For SiC (zinc blende), we look for the thickness of a hydrogen-capped film with (110) faces at which the electron affinity equals 3.215 eV to within 0.040 eV. Each run uses LDA in CP2K. All crystals entered the calculations in structures previously relaxed with PBE. Calculations can be done at 6.2, 10.8, 15.5 and 20.1 Å only, which sets the resolution of the answer.

We start at 6.2 Å and obtain 2.635 eV. Run one was made at the edge of the available settings. Its value was too low, which leaves settings on one side only. Setting 10.8 Å comes next and gives 3.228 eV. That meets the target of 3.215 eV within the tolerance. The search ends after two runs.